At which pressure does the lattice parameter a of AlNi (CsCl type) come to 2.877 Å, within 0.001 Å? This was determined from MACE-MPA-0 calculations in MACE 0.3.16. Within this study, runs can be made at 0, 1.5, 3 and 4.5 GPa and at no other setting.

A first calculation at 4.5 GPa results in 2.861 Å. At this stage the result was too low. It is known that pressure usually shortens the lattice parameters, so 3 GPa was chosen next, giving 2.869 Å. Linear estimation from the last two results places the target near 1.5 GPa, so we ran 1.5 GPa, which yields 2.876 Å. After three runs, the setting 1.5 GPa gives 2.876 Å, which meets the target of 2.877 Å.